At what strain along [100] under uniaxial stress does the volume per atom of Pt4Si3Ge (Pm) reach 15.266 Å³, to within 0.010 Å³? In this example we answer that question with PBEsol calculations in VASP. Runs are possible at -2, -1, 0, +1 and +2 %, and at no other settings in between or beyond these.

A first run at 0 % returns 15.217 Å³. At the moment the value is too low. It helps to recall that stretching a crystal usually gives it more volume. Following this, we choose +2 %, and the result is 15.313 Å³. A straight line through the last two runs reaches the target at about +1.0 %. The nearest setting available is +1 %, which gives 15.266 Å³. That falls within the tolerance, and the search is complete.